# Which biaxial strain in the (11-20) plane sets the volume per atom of Mg (hcp) to a given value

The aim is the biaxial strain in the (11-20) plane at which Mg (hcp) has a volume per atom of 22.03 Å³ (tolerance 0.04 Å³). Runs were done with PBE in SIESTA. Only -3.6, -2.4, -1.2 and 0 % can be run, and nothing in between.

A first run at −1.2 % yields 22.46 Å³. The value so far is too high. Since stretching a crystal usually gives it more volume, the next setting to try is −2.4 %, which gives 22.16 Å³.

Continuing in the same direction to −3.6 % gives 22.05 Å³. This meets the target within the tolerance. Total: three runs.